### Screening of crystals that contain sulfur for a target minimum direct gap

Calculations with revPBE+D3 in SIESTA 5.4.2 are performed on one candidate at a time to find which of 10 crystals that contain sulfur has a minimum direct gap of 2.593 eV, within 0.070 eV.

Earlier calculations provide the formation energy for each candidate, as summarized below.

| candidate | structure | formation energy (eV/atom) |
|---|---|---|
| Cd3SeS2 | Imm2 | -0.697 |
| Mg6Te2SeS3 | P31m | -1.283 |
| GaS | P-6m2 | -0.801 |
| BiSbTe2S | R3m | -0.222 |
| CdHgS2 | R3m | -0.505 |
| Mg6ZnCdS8 | Cmmm | -1.416 |
| BiSb3S6 | R3m | -0.371 |
| BaS | rock salt | -2.370 |
| Zn3TeSeS | P3m1 | -0.604 |
| ZnCd2Hg2S5 | Imm2 | -0.564 |

Among crystals that contain sulfur, a higher formation energy has been found in earlier results to go mostly with a smaller minimum direct gap, and the selection was guided accordingly.

For ZnCd2Hg2S5, the first crystal calculated, the minimum direct gap comes out as 0.808 eV. This result is too low, so a crystal with a lower formation energy is taken next: BaS, with a formation energy of -2.370 eV/atom. It gives 2.598 eV. This crystal meets the target within the tolerance and is thus the one being looked for.